For La2IrSn4 (Amm2), the biaxial strain in the (010) plane is sought at which the mean nearest-neighbour distance equals 2.874 Å to within 0.001 Å. The runs are done with PBEsol in VASP. Runs are available only at 0, +1, +2 and +3 %.

Starting at 0 % gives a value of 2.862 Å. So far the value was too low. The next setting, +2 %, lies on the side indicated by the fact that stretching a crystal usually moves its atoms apart. Its result was 2.874 Å. This is within the tolerance. The search ends after two runs.